It is to be found which of 14 crystals of the Cu3Au type reaches a minimum optical phonon frequency of 88 cm⁻¹ to within 4 cm⁻¹. For this, PBE calculations in SIESTA 5.4.2 are run on one candidate at a time.

The volume per atom of each candidate, as known from earlier calculations, is listed in the following table.

| candidate | volume per atom (Å³) |
|---|---|
| CoCu3 | 11.73 |
| Fe3Pd | 12.98 |
| Ag3Sb | 20.03 |
| LaIn3 | 27.71 |
| Fe3Ag | 13.40 |
| LiAl3 | 16.35 |
| TiAg3 | 18.20 |
| InAg3 | 19.19 |
| TiRh3 | 14.28 |
| TiZn3 | 14.68 |
| Cu3Pd | 12.77 |
| AlAg3 | 17.25 |
| MnPt3 | 15.19 |
| YAl3 | 19.30 |

In choosing candidates, use is made of earlier results for crystals of the Cu3Au type, in which a lower minimum optical phonon frequency was mostly found where the volume per atom was larger.

A first calculation was made for LaIn3, giving 66 cm⁻¹. The value is too low. The search moves to a smaller volume per atom. For Ag3Sb, with 20.03 Å³, the result is 77 cm⁻¹. A linear estimate from the last two results places the target near a volume per atom of 12.35 Å³. The closest remaining candidate is Cu3Pd, at 12.77 Å³, for which 153 cm⁻¹ was obtained. The linear estimate based on the last two results is a volume per atom of about 18.98 Å³. Since InAg3, with 19.19 Å³, comes nearest among the remaining candidates, it was chosen, and 91 cm⁻¹ was found. With this result, the crystal sought is identified, and the search is stopped.